Using the unnamed code with HSE06, we locate the thickness of a film with (100) faces at which ZnHgSe2 (Pna2_1) reaches a mean nearest-neighbour distance of 2.451 Å to within 0.002 Å. The available settings are limited to 3.6, 7.2, 10.7 and 14.3 Å.

Our starting point is 3.6 Å, with a result of 2.445 Å. Because the first run already sits at the end of the available range and its result is too low, the search continues on the one remaining side with 7.2 Å, which yields 2.452 Å. This value is within the tolerance, which ends the search.